The task is to find which of 12 films that contain silicon has a work function of 4.2 eV, to within 0.1 eV. We work through the candidates one by one. The calculations use PBE in Quantum ESPRESSO 7.5.

The following table gives the mean nearest-neighbour distance of every candidate, taken from earlier calculations.

```json
[
  {"candidate": "TiSi(100)", "crystal structure": "Cmmm", "film": "9.1 Å", "mean nearest-neighbour distance (Å)": 2.64},
  {"candidate": "La2AlPtSi2(100)", "crystal structure": "Imm2", "film": "6.4 Å", "mean nearest-neighbour distance (Å)": 2.70},
  {"candidate": "NiPtSiGe(010)", "crystal structure": "P2_1/m", "film": "7.1 Å", "mean nearest-neighbour distance (Å)": 2.32},
  {"candidate": "CoSi2(110)", "crystal structure": "fluorite", "film": "9.5 Å", "mean nearest-neighbour distance (Å)": 2.31},
  {"candidate": "ZrHfSi4(010)", "crystal structure": "Amm2", "film": "7.4 Å", "mean nearest-neighbour distance (Å)": 2.51},
  {"candidate": "NiSi(100)", "crystal structure": "–", "film": "10 Å, Si at the surface", "mean nearest-neighbour distance (Å)": 2.28},
  {"candidate": "Mg2SiSnN4(100)", "crystal structure": "I-4", "film": "11.8 Å", "mean nearest-neighbour distance (Å)": 1.88},
  {"candidate": "PdSi(001)", "crystal structure": "P2_13", "film": "4.9 Å", "mean nearest-neighbour distance (Å)": 2.49},
  {"candidate": "CoRuSi2(100)", "crystal structure": "P2_1", "film": "13.8 Å", "mean nearest-neighbour distance (Å)": 2.32},
  {"candidate": "SiPbC2(11-20)", "crystal structure": "R3m", "film": "5.1 Å", "mean nearest-neighbour distance (Å)": 1.87},
  {"candidate": "W2Si3Ge(010)", "crystal structure": "Amm2", "film": "6.9 Å", "mean nearest-neighbour distance (Å)": 2.54},
  {"candidate": "TaWSi4(100)", "crystal structure": "Cmmm", "film": "9.2 Å", "mean nearest-neighbour distance (Å)": 2.59}
]
```

Among films that contain silicon, a larger mean nearest-neighbour distance mostly goes with a smaller work function. This is known from earlier results. It guided my choice. For NiSi(100), the first candidate, we get 4.8 eV. The result is above the target. The next candidate should have a larger mean nearest-neighbour distance. We choose TiSi(100), at 2.64 Å. It gives 3.9 eV. The last two results give a linear estimate of about 2.52 Å for the mean nearest-neighbour distance. Among those left, ZrHfSi4(010) is nearest, at 2.51 Å. It gives 4.5 eV. A linear estimate from the last two results gives a mean nearest-neighbour distance of about 2.57 Å. TaWSi4(100) is the closest of the remaining candidates, with 2.59 Å. It gives 4.2 eV. This result is within the tolerance, so the search is over. This is the crystal we wanted.